### Selecting from sheets that contain selenium by minimum direct gap

For 11 sheets that contain selenium, PBE+D3(BJ) calculations in GPAW 26.7.0 determine the minimum direct gap one crystal at a time until one matches 0.315 eV within 0.040 eV.

Each candidate already has a mean nearest-neighbour distance from earlier calculations. The table collects these values.

| candidate | form | mean nearest-neighbour distance (Å) |
|---|---|---|
| PtSeS | parallel, S over Se | 2.444 |
| W2Mo2TeSe7 | single layer | 2.545 |
| Ga4TeSe2S | 2 layers | 2.461 |
| MoSeS | turned 180°, Se over S | 2.446 |
| PtSe2 | turned 180°, Se over Se | 2.516 |
| AlGaIn2Te2Se2 | 2 layers | 2.583 |
| GeSnSe4 | 3 layers | 2.615 |
| Ga3InSe2S2 | single layer | 2.421 |
| GaInSe3 | single layer | 2.508 |
| ZrHf3Se3S5 | 2 layers | 2.575 |
| Ga2In4TeSe5 | 2 layers | 2.598 |

Earlier results for sheets that contain selenium show that those with a larger mean nearest-neighbour distance mostly have a smaller minimum direct gap. This guides the choice among the candidates. First, we calculate GaInSe3 and obtain 0.481 eV. Since the value is too high, we move to a larger mean nearest-neighbour distance and calculate W2Mo2TeSe7 (2.545 Å), which yields 1.467 eV. Contrary to the rule of thumb, W2Mo2TeSe7 moves the result away from the target, so the mean nearest-neighbour distance does not tell the whole story. Since the value is too high, we move to a larger mean nearest-neighbour distance and calculate GeSnSe4 (2.615 Å), which yields 0.312 eV. This crystal meets the target, and the search ends.